The question is which biaxial strain in the (001) plane gives AgCl (rock salt) a density of 6.13 g/cm³, with a tolerance of 0.01 g/cm³. Runs with LDA in VASP 6.6.1 settle it. The calculations cover only the settings -0.5, 0, +0.5 and +1 %.

The first run, at -0.5 %, gives 6.21 g/cm³. So far the value is too high. Given that stretching a crystal usually lowers its density, the search turns to +0.5 %, where the calculation yields 6.16 g/cm³.

The last two runs, joined by a straight line, point to roughly +1.10 %. We choose +1 %, the nearest available setting, and find 6.13 g/cm³. The result is close enough to the target of 6.13 g/cm³, so no further run is needed.